Selecting from crystals that contain oxygen by band gap

We seek a crystal among 10 crystals that contain oxygen with a band gap of 1.75 eV, within 0.08 eV. The band gap is computed for one candidate at a time. The calculations use PBEsol in SIESTA 5.4.2. Each candidate's formation energy was calculated before. The values are listed here.

```json
[
  {"candidate": "Nb2SnO6", "structure": "P-3m1", "formation energy (eV/atom)": -2.3276},
  {"candidate": "TaBiO4", "structure": "Cmmm", "formation energy (eV/atom)": -2.2362},
  {"candidate": "PtSnO2", "structure": "R-3m", "formation energy (eV/atom)": -0.6707},
  {"candidate": "HfTi3O8", "structure": "C2/m", "formation energy (eV/atom)": -3.3982},
  {"candidate": "TiTa3O8", "structure": "P2/m", "formation energy (eV/atom)": -2.8728},
  {"candidate": "Sr3Zr2O7", "structure": "I4/mmm", "formation energy (eV/atom)": -3.4056},
  {"candidate": "CaZrAl2O6", "structure": "P4/mmm", "formation energy (eV/atom)": -3.1241},
  {"candidate": "GeSnCO", "structure": "P3m1", "formation energy (eV/atom)": 0.1174},
  {"candidate": "Re3MoO12", "structure": "P4/mmm", "formation energy (eV/atom)": -1.8471},
  {"candidate": "Ba2GeSnO6", "structure": "P4/mmm", "formation energy (eV/atom)": -2.2676}
]
```

We limit the rule to crystals that contain oxygen. For these, earlier results show that a higher formation energy mostly means a smaller band gap. The next candidate is chosen accordingly. PtSnO2 is calculated first. Its band gap is 0.00 eV. This is too low. So a crystal with a lower formation energy comes next. That is Nb2SnO6, with a formation energy of −2.3276 eV/atom. It gives 1.04 eV. The value is too low. We choose CaZrAl2O6, whose formation energy is lower, at −3.1241 eV/atom. It returns 1.73 eV. The result meets 1.75 eV. So this crystal is the answer.